Which of 10 crystals of two elements has a minimum optical phonon frequency of 115 cm⁻¹, within 5 cm⁻¹? The minimum optical phonon frequency is calculated with MACE-MPA-0 in MACE 0.3.16, one candidate at a time. The table below collects the volume per atom for every candidate, as found in earlier calculations.

| candidate | volume per atom (Å³) |
|---|---|
| TaPt2 (I4/mmm) | 16.48 |
| Fe3Pt2 (Immm) | 13.70 |
| La7Co3 (P6_3mc) | 27.83 |
| TaV (Cmmm) | 15.98 |
| Zr3Sn (Pm-3n) | 21.90 |
| ZrAl3 (Cu3Au type) | 17.15 |
| NbNi3 (P6_3/mmc) | 12.44 |
| Ge13C3 (Cm) | 18.44 |
| TlBi2 (P6/mmm) | 32.27 |
| PtRu (P4/mmm) | 14.63 |

The choice is guided by a trend seen earlier for crystals of two elements. Those with a larger volume per atom mostly show a lower minimum optical phonon frequency.

Candidate 1 is Zr3Sn. The calculation gives 92 cm⁻¹.

Below the target. Next is Ge13C3, with a volume per atom of 18.44 Å³, which is smaller. The calculation gives 70 cm⁻¹.

The calculation for Ge13C3 moved away from the target. The volume per atom does not decide everything, and the search continues from here. Since the value lies below the target, we take Fe3Pt2, whose volume per atom is smaller at 13.70 Å³. Its result is 75 cm⁻¹.

The result is too low. We move to a crystal with a smaller volume per atom, NbNi3 (12.44 Å³), which gives 112 cm⁻¹.

Since this lies within the tolerance, the search ends with this crystal.